## Searching crystals of space group R-3c for a wanted band gap

Using GPAW with r2SCAN, candidates from 9 crystals of space group R-3c are calculated one by one until the band gap matches 5.738 eV within 0.200 eV. Earlier calculations give the mean nearest-neighbour distance of each candidate, listed in the table below.

| candidate | mean nearest-neighbour distance (Å) |
|---|---|
| InCl3 | 2.540 |
| InF3 | 2.078 |
| TiBiO3 | 2.098 |
| CdPbO3 | 2.086 |
| CaCO3 | 1.502 |
| CaGeO3 | 1.841 |
| V2O3 | 1.976 |
| Fe2S3 | 2.251 |
| CaSiO3 | 1.738 |

Earlier results for crystals of space group R-3c show that those with a larger mean nearest-neighbour distance mostly have a smaller band gap, and this guides the choice. Starting with V2O3, the result is 0.000 eV. With the value below the target, CaCO3 is chosen for its smaller mean nearest-neighbour distance of 1.502 Å. It yields 5.770 eV. This crystal matches the target of 5.738 eV within the tolerance, so it is the one we were looking for.